Identifying a crystal with a required net spin moment per atom among crystals that contain cobalt

We sought, among 15 crystals that contain cobalt, a crystal with a net spin moment per atom of 1.36 μB, within 0.08 μB. The net spin moment per atom was calculated for one candidate at a time with PBE in VASP. For reference, the values of density of states near the Fermi level obtained in earlier calculations are summarised below for all candidates.

```
candidate   structure  DOS within 0.2 eV of the Fermi level (states/eV per atom)
Co3Ru            Cmmm                                                      1.566
Co2Cu          I4/mmm                                                      0.943
Fe5Co2           Fmmm                                                      0.826
CoPd5SiGe2         Pm                                                      0.529
Al5CoAg2        P-3m1                                                      0.445
MnFe2Co          C2/m                                                      1.024
MnCoSn4          I422                                                      0.715
Co5Si3Ge2      P4/mmm                                                      0.595
Fe3CoNiPd        Amm2                                                      0.874
Co5NiPd            Cm                                                      1.129
TaCo2Cu        P4/mmm                                                      0.602
Mn3Co3Ni4        P4mm                                                      1.358
Y2TiCoO6       P4/mmm                                                      0.172
Fe2CoCu          Cmmm                                                      0.797
AlCo2Cu        P4/mmm                                                      1.250
```

Previous results for crystals that contain cobalt show a general tendency for the net spin moment per atom to be larger when the density of states near the Fermi level is higher, and candidates were chosen with this in mind. We began with MnCoSn4, obtaining a net spin moment per atom of 0.51 μB. The value lies below the target. The next candidate, Co5NiPd, has a higher density of states near the Fermi level of 1.129 states/eV per atom and yields 1.35 μB. Its value matches the target of 1.36 μB within the tolerance, so this is the crystal being looked for.